Which of 10 sheets that contain sulfur has an electron affinity of 3.576 eV, within 0.070 eV? The electron affinity is calculated with rVV10 in Quantum ESPRESSO 7.5, one candidate at a time. Values of band gap from earlier calculations are available for all candidates and are shown in the following table.

\begin{tabular}{lrr}
\hline
candidate & form & band gap (eV) \\
\hline
PtGeSe2S2 & 2 layers & 0.878 \\
Bi2S3 & single layer & 1.092 \\
HfS2 & 4 layers & 0.385 \\
MoS2 & 4 layers & 0.956 \\
Ge2SeS & 4 layers & 1.162 \\
SnS & 2 layers & 1.216 \\
InS & turned 180°, S over a hollow & 1.008 \\
GeSnBi4S8 & 2 layers & 0.636 \\
PdS2 & single layer & 1.163 \\
Sb2S3 & single layer & 0.755 \\
\hline
\end{tabular}

Within sheets that contain sulfur, earlier results link a larger band gap to a smaller electron affinity in most cases. Candidates are chosen with this in mind. Candidate 1, Bi2S3, yields 5.518 eV. Above target, so the search moves to SnS, with a larger band gap (1.216 eV), and obtains 3.528 eV. This crystal fits the requirement within the tolerance, which completes the search after two runs.